## Setting the density of Li4NbCu3O8 (C2/m) by biaxial strain in the (001) plane

At which biaxial strain in the (001) plane does the density of Li4NbCu3O8 (C2/m) come to 4.55 g/cm³, within 0.01 g/cm³? Calculations with PBEsol in the unnamed plane-wave code answer this. Calculations can be carried out for 0, +1.5, +3 and +4.5 % only, and at no other setting.

At 0 %, the first result is 4.84 g/cm³. Stretching a crystal usually lowers its density. With the value too high, this points to +1.5 % as the next setting. Result: 4.74 g/cm³. A straight line through the last two runs reaches the target at about +4.4 %. The nearest available setting is +4.5 %, which gives 4.55 g/cm³. This satisfies the tolerance, so no further runs are needed. Total: three runs.